Which pressure gives Ce3Ga (Cu3Au type) a volume per atom of 22.09 Å³, within 0.03 Å³? To find out, we calculate the volume per atom with LDA in VASP at several settings. The choice is restricted to 0, 0.5, 1, 1.5 and 2 GPa, since these are the only settings at which a run can be made.

The search opens with a run at 0 GPa, which gives 22.38 Å³. So far the value is too high. Physics gives a clear hint here: pressure lowers the volume per atom. Following that hint, we move to 0.5 GPa and obtain 22.23 Å³. A straight line through the last two runs reaches the target at about 0.97 GPa. The nearest setting available is 1 GPa, which gives 22.08 Å³. This result lies within the tolerance, which completes the search.